Calculations with vdW-DF-cx in SIESTA were used to find the thickness of a film with (100) faces that brings the work function of HfTiSi2 (Pmn2_1) to 3.772 eV within 0.020 eV. Structural relaxation was carried out beforehand with PBEsol. Calculations are available only at 3.7, 5.5, 7.4 and 9.2 Å.

The search starts at 9.2 Å, with a result of 3.548 eV. An end setting was used first and its value is too low. Only one side is left to search, and 5.5 Å comes next, with 3.777 eV. This value lies within the tolerance of the target, and the search stops here.